Goal: a pressure of −6.2 GPa (tolerance 0.1 GPa) for Ag (fcc), by adjusting the isotropic strain. Method: r2SCAN in the unnamed code. I can only run calculations at the following settings: -0.58, -0.55, +0.23, +2.32 and +2.64 %.

I started at +2.32 % and obtained −5.8 GPa. The value so far is too high. Since compressing the lattice raises the pressure, I moved to +2.64 %, which gave −6.4 GPa. This search stops without a setting that meets the tolerance. The target of −6.2 GPa falls between the results of the adjacent settings +2.32 % and +2.64 %, and neither is close enough. The best available is +2.64 %, which gave −6.4 GPa. A linear estimate between them places the target at about +2.533 %.